At which pressure does the Debye temperature of MgAgSb (half-Heusler) reach 230.4 K, within 0.7 K? I answer this with PBEsol calculations in VASP. Only the following settings can be used for a run: 0, 1.5, 3 and 6 GPa.

The run at 0 GPa comes first and gives 225.5 K. Run one was made at the extreme setting and fell short of the target. With the remaining settings all on one side, 1.5 GPa came next. Its result was 230.2 K. This result is close enough to the target of 230.4 K, and I end the search after two runs.